I looked for the share of Zn replaced by Hg at which the mean nearest-neighbour distance of ZnSe (wurtzite) hits 2.4527 Å (tolerance 0.0100 Å), using r2SCAN in VASP 6.6.1. Runs are only available at 0, 25, 50, 75 and 100 %.

A first run at 75 % gives 2.5653 Å.

Too high, but one run can't show which way to move. A second run at 25 %: 2.4803 Å.

A linear estimate from the last two runs points to about 9 %, so I ran the nearest setting, 0 %: 2.4523 Å.

Close enough to 2.4527 Å, so that ends the search after three runs.

Full list of runs, in the order in which they were done:

```
share replaced (%)  mean nearest-neighbour distance (Å)
75                                               2.5653
25                                               2.4803
0                                                2.4523
```